### Biaxial strain in the (001) plane needed for a given mean nearest-neighbour distance in CoRh2O4 (spinel)

This search varies the biaxial strain in the (001) plane for CoRh2O4 (spinel). The target is a mean nearest-neighbour distance of 1.993 Å, give or take 0.001 Å. The calculations use PBE in Quantum ESPRESSO. The runs are limited to -2.25, -1.5, -0.75 and 0 %.

The search begins with a run at 0 %, which gives 2.006 Å.

So far the result is too high. Since stretching a crystal usually moves its atoms apart, the next run uses −0.75 %. The result is 1.999 Å.

By a linear estimate, the target lies at about −1.39 %. The next run is at −1.5 %, the nearest available setting. It yields 1.993 Å.

This is within the tolerance of the target, 1.993 Å. The search ends here, after three runs.